# Thickness of a film with (100) faces required for a target minimum direct gap in LiGeBO4 (I-4)

Calculations with PBE, carried out in CP2K, were used to determine the thickness of a film with (100) faces at which the minimum direct gap of LiGeBO4 (I-4) equals 3.524 eV within 0.050 eV. The geometries used here were obtained from an earlier relaxation with PBEsol. Results exist for the settings 4.5, 6.8, 9 and 11.3 Å only. Intermediate settings were not computed.

The first run, at 9 Å, gives 3.407 eV. Being too low, the result calls for a second run. With no direction known from one run, 4.5 Å is chosen, giving 2.256 eV. Moving in that direction led away from the target. The next calculation, at 11.3 Å, gives 3.542 eV. As the result falls within the tolerance, the search is complete.